The task is to find a crystal with a basal-plane lattice thermal conductivity at 300 K of 4.64 W/(m K), within 0.30 W/(m K). There are 13 crystals of space group P-3m1 to choose from. We calculate them one by one with PET-OMAD-S in UPET. The table shows the Debye temperature for each candidate. These values come from earlier calculations.

| candidate | elastic Debye temperature (K) |
|---|---|
| Sc2GaN3 | 672 |
| SrZn2As2 | 295 |
| Sr2CaTe3 | 219 |
| CaMg2Sb2 | 281 |
| Sr2CaO3 | 475 |
| CaCd2As2 | 260 |
| Ca2MgSe3 | 333 |
| Ca2MgTe3 | 259 |
| SrZn2P2 | 377 |
| Sc2AlN3 | 891 |
| CaMg2As2 | 374 |
| Sr2CaSe3 | 275 |
| CaZn2As2 | 315 |

We choose the next candidate with a rule from earlier results. For crystals of space group P-3m1, the basal-plane lattice thermal conductivity at 300 K is mostly higher when the Debye temperature is higher. The search begins with Ca2MgTe3, which gives 4.08 W/(m K). This is too low. So we pick a crystal with a higher Debye temperature: CaMg2Sb2, with 281 K. It gives 4.43 W/(m K). This is the crystal we want. It took two runs to find it.